For CrMoO6 (Amm2), the biaxial strain in the (001) plane is varied until the calculated mean nearest-neighbour distance equals 1.6905 Å within 0.0004 Å. All runs use r2SCAN in VASP 6.6.1. Only the following settings can be evaluated: -1.5, -0.75, 0, +0.75 and +1.5 %.

An initial run is made at -0.75 % and gives 1.6840 Å. With the result too low, the next setting is chosen on the side indicated by physics: stretching a crystal usually moves its atoms apart. The run at 0 % returns 1.6861 Å. A straight line through the last two runs reaches the target at about +1.57 %. The nearest available setting is +1.5 %, which gives 1.6905 Å. This satisfies the tolerance, and the search is concluded.